### The surface energy across films that contain magnesium and how to locate a target value

Among 12 films that contain magnesium, we look for a surface energy of 0.42 J/m², within 0.07 J/m². The surface energy of each candidate is calculated in turn, with SevenNet-0 in SevenNet.

Earlier calculations provide the mean nearest-neighbour distance for all candidates, listed here.

```json
[
  {"candidate": "MgHgSe2(11-20)", "crystal structure": "R3m", "film": "6.4 Å", "mean nearest-neighbour distance (Å)": 2.575},
  {"candidate": "Mg2V2O7(110)", "crystal structure": "C2/m", "film": "15.1 Å", "mean nearest-neighbour distance (Å)": 1.799},
  {"candidate": "Li5Mg(10-10)", "crystal structure": "P-62m", "film": "13.7 Å", "mean nearest-neighbour distance (Å)": 2.981},
  {"candidate": "MgGeAs2(110)", "crystal structure": "I-42d", "film": "8.4 Å", "mean nearest-neighbour distance (Å)": 2.486},
  {"candidate": "Mg2Ti3O8(100)", "crystal structure": "C2/m", "film": "4.9 Å", "mean nearest-neighbour distance (Å)": 1.902},
  {"candidate": "MgGeN2(11-20)", "crystal structure": "P3m1", "film": "9.6 Å", "mean nearest-neighbour distance (Å)": 1.870},
  {"candidate": "MgPb(100)", "crystal structure": "Pmma", "film": "10.7 Å", "mean nearest-neighbour distance (Å)": 3.203},
  {"candidate": "Mg2ZnO3(001)", "crystal structure": "Immm", "film": "13.6 Å", "mean nearest-neighbour distance (Å)": 2.080},
  {"candidate": "Mg2Ag(001)", "crystal structure": "I4/mmm", "film": "20.2 Å", "mean nearest-neighbour distance (Å)": 2.875},
  {"candidate": "MgSiO3(11-20)", "crystal structure": "R-3", "film": "9.4 Å", "mean nearest-neighbour distance (Å)": 1.794},
  {"candidate": "Mg3ZnO4(11-20)", "crystal structure": "R-3m", "film": "4.5 Å", "mean nearest-neighbour distance (Å)": 2.043},
  {"candidate": "Mg3Zn2O5(100)", "crystal structure": "C2/m", "film": "17.5 Å", "mean nearest-neighbour distance (Å)": 2.057}
]
```

Earlier results for films that contain magnesium suggest a trend: a larger mean nearest-neighbour distance usually comes with a lower surface energy. The choice of candidates follows this trend.

1. We start with Mg2ZnO3(001). Its surface energy is 1.98 J/m².
2. The result is above the target, so the next candidate should have a larger mean nearest-neighbour distance. We take MgPb(100), whose mean nearest-neighbour distance is 3.203 Å, and get 0.26 J/m².
3. Drawing a straight line through the two latest results, we expect the target at a mean nearest-neighbour distance of about 3.099 Å. We take Li5Mg(10-10), at 2.981 Å, and obtain 0.37 J/m².

This result agrees with 0.42 J/m² within the tolerance, and the search ends with this crystal after three runs.